**Finding the pressure that gives In2Cu (Amm2) a chosen lattice parameter b**

For In2Cu (Amm2) we are looking for the pressure that gives a lattice parameter b of 3.038 Å, with a tolerance of 0.001 Å. The calculations use PBEsol in VASP. Keep in mind that runs are possible only at 0, 0.5, 1, 1.5 and 2 GPa, and at no other setting.

Starting at 0.5 GPa, we get 3.055 Å. Here the physics tells us where to go: pressure usually shortens the lattice parameters. Our value is too high, so we step to 1 GPa and get 3.049 Å. The linear estimate from the last two runs is about 1.92 GPa. We take 2 GPa, the nearest setting we have, which gives 3.038 Å. This one is on target: 2 GPa gives 3.038 Å. In all, we needed three runs.